Identifying a crystal with a given effective hole mass among crystals of space group C2

The target is an effective hole mass of 0.342 mₑ ± 0.070 mₑ. Among 13 crystals of space group C2, candidates are calculated one by one using PBEsol (VASP).

From earlier calculations, the candidates have the following band gaps:

```
candidate      band gap (eV)
ScInCu2W4O16             0.8
Zr2HfTiS4O4              0.6
Cu4SiCS6                 0.7
ZrSi2O6                  5.2
YAl2Ga2InN6              1.4
Al8Ga2Sb5AsP4            0.7
Lu4S5O                   2.2
Ga2Cu2TeS3               0.6
SiGe2S6                  1.6
Li2Ga2SeS3               2.8
Si3Ge5Sn2                0.4
Al2CdTe2Se2              1.5
TaNbAg2O6                1.5
```

Previous results for crystals of space group C2 establish a tendency for the effective hole mass to be larger where the band gap is larger. The search makes use of this.

1. Starting with YAl2Ga2InN6, the effective hole mass is 1.194 mₑ.
2. The next candidate, Zr2HfTiS4O4, has a smaller band gap of 0.6 eV, chosen because the last result was too high. Its result is 0.328 mₑ.

The crystal therefore matches the target of 0.342 mₑ within tolerance, after two runs.